We seek the biaxial strain in the (0001) plane that brings the density of TaNbCo6 (P-6m2) to 11.42 g/cm³, within 0.04 g/cm³, using PBEsol calculations in GPAW. Runs can be made only at -2.4, -1.2, 0, +1.2 and +2.4 %.

The first run is at −2.4 % and gives 11.62 g/cm³. The value is too high. Given that stretching a crystal usually lowers its density, the appropriate next setting is −1.2 %. The run with −1.2 % gives 11.42 g/cm³. This is within the tolerance, and the search ends.